Runs with rVV10 in the unnamed code determine at which pressure the lattice parameter a of Si7C9 (Pmm2) equals 6.155 Å, within 0.001 Å. The search is limited to the settings 0, 0.5, 1, 1.5 and 2 GPa.

The search begins at 2 GPa, with a result of 6.151 Å. The value so far is too low. Since pressure usually shortens the lattice parameters, the search moves to 1.5 GPa, which gives 6.154 Å. With the result inside the tolerance around the target of 6.155 Å, the search finishes after two runs.